We ask at which pressure the lattice parameter a of CS14 (R-3m) reaches 10.6729 Å, within 0.0300 Å. We answer this with HSE06+D3 calculations in VASP 6.6.1. Calculations are available only at 0, 0.5, 1 and 2 GPa.

The first run, at 2 GPa, gives 10.4357 Å. The current result is too low. It is known that pressure usually shortens the lattice parameters. This points to 0.5 GPa, which yields 10.8183 Å. A straight line through the last two runs reaches the target near 1.07 GPa. The nearest available setting is 1 GPa. It gives 10.6693 Å. This agrees with the target within the tolerance, and the search ends.